At what share of S replaced by Se does Cd3CoS4 (Amm2) have a mean nearest-neighbour distance of 2.4203 Å, to within 0.0060 Å? I find out with calculations in UPET 0.3.1, using PET-OMat-S. Only the settings 0, 25, 50, 75 and 100 % are open to calculation.

Beginning with 25 %, I get 2.4626 Å. The value is above the target. A single run does not tell me the direction, so I try 0 % next and get 2.4224 Å. This meets the target of 2.4203 Å within the tolerance, so no further run is needed.